The task: find, among 11 crystals of space group Cm that contain carbon, one with a mean nearest-neighbour distance of 2.025 Å, to within 0.020 Å. Each candidate is calculated separately with r2SCAN in the unnamed code.

The mean atomic mass is already known for each candidate. The table lists it.

```
candidate	mean atomic mass (u)
Si4Ge3SnC2	47
Si6GeSnC4	34
SiGe6C5	44
Si3Ge2C7	26
TaSi3C4	39
Si4GeSn2C5	40
Si2Ge2SnC	55
Ge2Pb3C	130
Si5Ge2C5	29
Ta2CN	97
SiPb6C5	111
```

We use a trend from earlier results. In crystals of space group Cm that contain carbon, the mean nearest-neighbour distance is mostly larger when the mean atomic mass is higher.

First candidate: TaSi3C4. Result: 1.788 Å. Too low. We move to a higher mean atomic mass and pick Si2Ge2SnC, whose mean atomic mass is 55 u. This gives 2.222 Å. A straight line through the last two results puts the target at a mean atomic mass of about 48 u. Of the remaining candidates, Si4Ge3SnC2 comes nearest (47 u). It gives 2.083 Å. A straight line through the last two results reaches the target at a mean atomic mass near 44 u. The closest candidate still left is SiGe6C5 (44 u), which gives 1.907 Å. Result: no match. By the search rule and the data so far, the mean atomic mass should lie between 44 u and 47 u. The remaining candidates all fall outside this range. Closest result: Si4Ge3SnC2, with 2.083 Å.